The aim is to find, among 12 crystals that contain copper, one with a formation energy of -0.26 eV/atom (tolerance 0.05 eV/atom). Each candidate is calculated in turn with PBE in Quantum ESPRESSO 7.5. Each candidate with its known mean atomic mass:

| candidate | mean atomic mass (u) |
|---|---|
| Al6Cu2Rh (C2/m) | 43.5 |
| CuBiSe2 (R3m) | 107.6 |
| Li2CuF3 (I4/mmm) | 22.4 |
| Sc2Cu3Ru3C2 (Pmmm) | 60.8 |
| NiCu3 (P-6m2) | 62.3 |
| Al2Co2Cu (R-3m) | 47.1 |
| Cu2SeO (P-4m2) | 55.5 |
| CoNi2Cu (F-43m) | 60.0 |
| InCuAgAu (Pmm2) | 120.8 |
| Mn2FeCuSb2 (R3m) | 78.8 |
| TaCu5 (P6_322) | 83.1 |
| Mg3Cu5O8 (Pm) | 32.4 |

The choice is guided by earlier results for crystals that contain copper: where the mean atomic mass is higher, the formation energy is mostly higher.

The search begins with InCuAgAu, at 0.00 eV/atom. Too high. Next is TaCu5, with the lower mean atomic mass of 83.1 u, giving 0.16 eV/atom. TaCu5 took the value further from the target despite its mean atomic mass, so the rule of thumb has limits here. We continue. Since the value is too high, we pick NiCu3 with its lower mean atomic mass (62.3 u) and obtain 0.02 eV/atom. Since the value is too high, we pick Cu2SeO with its lower mean atomic mass (55.5 u) and obtain -0.27 eV/atom. The result is within tolerance, so this is the crystal sought, and the search ends after four runs.